We want the strain along [1-100] under uniaxial stress that brings the volume per atom of LaScAlBiO6 (R3) to 13.27 Å³, with a tolerance of 0.01 Å³. To find it, we run calculations with PBE in VASP 6.6.1 at several settings. Only the settings -3.6, -2.4, -1.2 and 0 % are open to us, so we work with these.

We start at 0 %. The result is 13.39 Å³. So far the result is too high. Here it helps that stretching a crystal usually gives it more volume. Following that, we move to -1.2 %, which gives 13.33 Å³. The last two runs define a straight line that meets the target at around -2.4 %. At -2.4 %, the closest setting, we get 13.27 Å³. The run at -2.4 % gives 13.27 Å³, which meets the target of 13.27 Å³. In all, the search needed three runs.